For Li4NiPdAs4 (C2/m), we look for the biaxial strain in the (001) plane that gives an in-plane stress of 0.7 GPa, accepting a deviation of 0.1 GPa. The runs are done with SIESTA 5.4.2 at the LDA level. Each run must use one of the settings -1, -0.5, +0.5 and +1 %. Other settings are not available.

At -0.5 %, the first calculation gives -0.7 GPa. Known from physics: more stretching needs more tensile stress. With the current value too low, the search moves to +0.5 % and obtains 0.6 GPa. With this, the target of 0.7 GPa is met within the tolerance, and the search stops.